**Selection of crystals of three elements by lattice thermal conductivity at 300 K**

Among 14 crystals of three elements, one is sought whose lattice thermal conductivity at 300 K equals 20 W/(m K) to within 2 W/(m K). Candidates are calculated in turn with PBEsol, using the unnamed plane-wave code.

The table below gives, for each candidate, the transverse speed of sound obtained in earlier calculations.

```
candidate         structure  transverse speed of sound (km/s)
Al6As5P                P3m1                              3.34
MgHgTe2                P3m1                              1.43
Mg2AsN3              Cmc2_1                              4.30
Hg2SeS                I-42d                              1.38
Ga3In2Sb5             I-4m2                              2.12
Si5Sn2Pb               Cmm2                              2.65
Ga7InSb8              F-43m                              2.20
Ga2In5As7               R3m                              2.28
InTlTe2              I4/mcm                              1.43
B2PN                 Pmn2_1                              7.94
Al5Sb3P2                R3m                              3.02
Cu2GeTe3               Imm2                              1.95
Ga4In3Sb7               R3m                              2.08
RbZnF3     cubic perovskite                              2.75
```

Among crystals of three elements, a higher transverse speed of sound has generally gone together with a higher lattice thermal conductivity at 300 K in earlier results, and the search makes use of this.

Starting with Cu2GeTe3, one obtains a lattice thermal conductivity at 300 K of 9 W/(m K).

As the result falls short of the target, the next candidate should have a higher transverse speed of sound. RbZnF3, with 2.75 km/s, gives 3 W/(m K).

This runs counter to the guiding tendency: RbZnF3 is further from the target than before. The transverse speed of sound accounts for the result only in part, and the search continues. A higher transverse speed of sound is called for, as the last value was too low. For Mg2AsN3, with a transverse speed of sound of 4.30 km/s, the calculation gives 38 W/(m K).

A straight line through the last two results places the target at a transverse speed of sound of about 3.50 km/s. Of the remaining candidates, Al6As5P comes nearest (3.34 km/s), and it gives 41 W/(m K).

The outcome for Al6As5P departs from what the transverse speed of sound would suggest, moving away from the target. With this in mind, the search is continued. Being too high, this result points to a crystal with a lower transverse speed of sound. The choice falls on Al5Sb3P2 (3.02 km/s), which yields 20 W/(m K).

Since this result is within the tolerance, the crystal in question is the one looked for.